## Search for the pressure at which AlIn2Sb2P (C2/m) reaches a target lattice parameter c

Sought: the pressure at which AlIn2Sb2P (C2/m) has a lattice parameter c of 16.8812 Å, within 0.0700 Å. Calculated with PBE in CP2K. The settings open to calculation are 0, 2, 4 and 6 GPa, and no others.

The search starts at 0 GPa, with a result of 17.9050 Å. So far the result is too high, and because pressure usually shortens the lattice parameters, the search moves to 4 GPa: 16.8789 Å.

That is close enough to the target, so the search stops here. Exactly 16.8812 Å lies at about 3.99 GPa, by interpolation between runs.